For GaSn3 (Fm-3m), we look for the pressure that brings the mean nearest-neighbour distance to 3.18 Å, allowing a deviation of 0.01 Å, and we do so by running CHGNet 0.3.0 calculations in the chgnet package. The calculations, however, can be carried out only at 0, 1.5, 3 and 6 GPa, so any answer has to come from among these settings.

At 0 GPa, the first calculation gives a value of 3.22 Å.

So far the result is too high. Physics tells us that pressure usually brings the atoms closer together, and following that hint we move to 3 GPa, where the value comes out at 3.15 Å.

By a linear estimate from the last two runs, the target should lie at about 1.7 GPa. The run at 1.5 GPa, the nearest setting available, gives 3.18 Å.

This meets the target of 3.18 Å within the tolerance, which brings the search to an end.